**Finding the share of Se replaced by Te at which PbSe (rock salt) reaches a given mean nearest-neighbour distance**

We seek the share of Se replaced by Te at which PbSe (rock salt) has a mean nearest-neighbour distance of 3.153 Å. A deviation of 0.009 Å is accepted. The mean nearest-neighbour distance is calculated with PBE, using Quantum ESPRESSO 7.5. Only the settings 0, 25, 50, 75 and 100 % can be computed. Values between them are not available.

We begin at 100 %. The result is 3.280 Å. The value from the first run is too high. That run used the outermost setting, so nothing lies further in that direction. We therefore turn to 75 %, and obtain 3.243 Å. A linear estimate from the last two results points to about 14 %. We take the closest setting, 25 %, and obtain 3.157 Å. This lies within the tolerance of the target, so the search ends.